**Searching point defects in crystals that contain lead for a target defect formation energy**

Among 11 point defects in crystals that contain lead, I wanted one with a defect formation energy of 3.528 eV, to within 0.100 eV. The defect formation energy was calculated with rev-vdW-DF2 in VASP 6.6.1 for one candidate at a time.

For each candidate, the maximum shift of a host atom from earlier calculations is as follows.

```
candidate   crystal structure                                                                 defect  max. shift of a host atom (Å)
CdPbSeS                   R3m                                           Se vacancy, cell of 27 atoms                          0.242
SnPbTeSe               P4/nmm                                           Sn vacancy, cell of 31 atoms                          0.124
SnPb4Te2S3                R3m                             Pb vacancy (site 2 of 4), cell of 29 atoms                          0.173
Sr2Pb2SO3                Fmm2                                            S vacancy, cell of 31 atoms                          0.719
ZrPbTe3                   R3m                             Te vacancy (site 3 of 3), cell of 34 atoms                          0.294
MgPbO2                   P4mm                             Pb vacancy (site 1 of 3), cell of 23 atoms                          0.906
PbBi2Te4                  R3m                                    Bi-on-Pb antisite, cell of 28 atoms                          0.085
CdPbBr4                  P2/m                                    Cd-on-Pb antisite, cell of 24 atoms                          0.218
PbO                    P4/nmm  Pb vacancy, −1.5% biaxial strain in the (001) plane, cell of 31 atoms                          0.229
Pb2SeS                 P4/nmm             Se-on-Pb antisite (next to 1 S and 5 Se), cell of 32 atoms                          0.320
SnPb2O3                P2_1/m                                      Cu interstitial, cell of 25 atoms                          0.207
```

The choice follows a trend seen earlier among point defects in crystals that contain lead, where a larger maximum shift of a host atom mostly goes with a higher defect formation energy. For the Se vacancy in CdPbSeS, the first one I calculated, the defect formation energy is 2.185 eV. That is too low, so next is a crystal with a larger maximum shift of a host atom: the S vacancy in Sr2Pb2SO3, with 0.719 Å. It gives 3.126 eV. Too low. I moved to the Pb vacancy in MgPbO2, whose maximum shift of a host atom is larger at 0.906 Å, and got 3.499 eV. This crystal is the match, and the search is finished after three runs.